A search was made for the biaxial strain in the (0001) plane at which the mean nearest-neighbour distance of ZnSnPb2O5 (P3m1) equals 2.147 Å to within 0.002 Å, using rev-vdW-DF2 as implemented in VASP 6.6.1. Calculations are available only at -1.6, -0.8, 0, +0.8 and +1.6 %, so the search is confined to these settings.

The first calculation, at 0 %, gives 2.157 Å.

It is known that stretching a crystal usually moves its atoms apart. As the result so far was too high, the search continued with −0.8 %, yielding 2.148 Å. This is close enough to the target of 2.147 Å, and the search ended after two runs.